## Finding the biaxial strain in the (010) plane that gives Na2CO3 (C2/m) a wanted density

At which biaxial strain in the (010) plane does the density of Na2CO3 (C2/m) reach 2.35 g/cm³, within 0.01 g/cm³? We answer this with PBE calculations in VASP. Only the settings 0, +1, +2 and +3 % are available for runs.

At 0 %, the first result is 2.45 g/cm³. The value is too high. Since stretching a crystal usually lowers its density, the next setting to try is +2 %, which gives 2.38 g/cm³.

From the last two runs, a linear estimate puts the target at about +2.9 %. At +3 %, the nearest available setting, the result is 2.35 g/cm³. This meets the target within the tolerance, and the search ends.